This protocol describes a search through 10 crystals of space group Imm2 for a density of 4.04 g/cm³, within 0.07 g/cm³. The candidates are calculated one by one with LAMMPS at the rigid-ion Morse level.

Before the search, the mean atomic mass of each candidate is available. The values are these:

```
candidate     mean atomic mass (u)
Mg3Zn5O8                     32.99
GeSnO4                       42.56
TiZn2Ni2SiO8                 32.29
CaSc2TiO6                    27.39
SrSc2TiO6                    32.14
TiSi2GeO8                    25.39
MgZn2O3                      33.84
MgSc2ZnAl2O8                 25.83
BaSc2TiO6                    37.11
ZrSiGeSnO8                   36.55
```

Previous results for crystals of space group Imm2 suggest a rule we can use here: a higher mean atomic mass mostly comes with a higher density. We pick candidates accordingly. For SrSc2TiO6, the first candidate, the density is 4.26 g/cm³. Too high. The next candidate should have a lower mean atomic mass, so we take MgSc2ZnAl2O8, whose mean atomic mass is 25.83 u. Result: 4.00 g/cm³. Hence this crystal is the one we set out to find, and the search ends.